### Finding the strain along [001] under uniaxial stress that gives AlCo (CsCl type) the wanted mean nearest-neighbour distance

This entry searches for the strain along [001] under uniaxial stress at which the mean nearest-neighbour distance of AlCo (CsCl type) is 2.4530 Å, allowing 0.0007 Å. optB88-vdW calculations in CP2K 2026.2 supply the values. Runs are possible only at the following settings: -2, -1, 0, +1 and +2 %.

I start at 0 %, which gives 2.4567 Å. The value so far is too high. Since stretching a crystal usually moves its atoms apart, the next run moves to -1 %, which gives 2.4533 Å. This meets the target of 2.4530 Å within the tolerance, which ends the search.